### A survey of crystals that contain titanium for a prescribed degree of spin polarisation near the Fermi level

The aim here is to identify, among 14 crystals that contain titanium, a crystal whose degree of spin polarisation near the Fermi level equals 100.5 % within 4.0 %. Candidates are calculated one after another with PBEsol in GPAW. Prior to these calculations, all structures were relaxed with PBE. Each candidate is listed below with its mean atomic mass, which does not need to be calculated.

| candidate | structure | mean atomic mass (u) |
|---|---|---|
| Ti4CoNiCu2 | P4mm | 54.5 |
| Ti2CrN3 | P-3m1 | 31.6 |
| LaTiFe4Si4 | C2/m | 52.2 |
| TiFeO3 | R-3 | 30.3 |
| TiInAs2 | P3m1 | 78.1 |
| TiAl4W | F222 | 56.6 |
| TiTaO4 | P-4m2 | 48.8 |
| Ti2Nb2Co5Ni | P4/mmm | 63.5 |
| ZrTiCoSi2 | I-4m2 | 50.8 |
| TiWSn6 | C2/m | 118.0 |
| Ti2CoCu | P4/mmm | 54.6 |
| Ti2Co5NiW2 | P4/mmm | 81.7 |
| KTiS2 | R-3m | 37.8 |
| SrCaTiFeO6 | F-43m | 32.7 |

Previous results for crystals that contain titanium indicate that the degree of spin polarisation near the Fermi level is mostly lower where the mean atomic mass is higher. This relation informs the selection.

The first calculation, for Ti2Nb2Co5Ni, gives a degree of spin polarisation near the Fermi level of 7.5 %. Being too low, this value points to a crystal with a lower mean atomic mass. TiFeO3, with 30.3 u, is calculated next and gives 100.0 %. This crystal is therefore the one sought, and the search ends.